Using PET-OMAD-S in UPET, I vary the pressure until the density of Y2GaInO6 (R3) is 6.299 g/cm³ to within 0.030 g/cm³. Runs are possible at 0, 4, 8, 12 and 16 GPa and at no other setting.

Starting at 0 GPa, I get 5.986 g/cm³. The current value is too low, and pressure raises the density. That points me to 8 GPa, which came out at 6.278 g/cm³. Close enough to 6.299 g/cm³. Search done.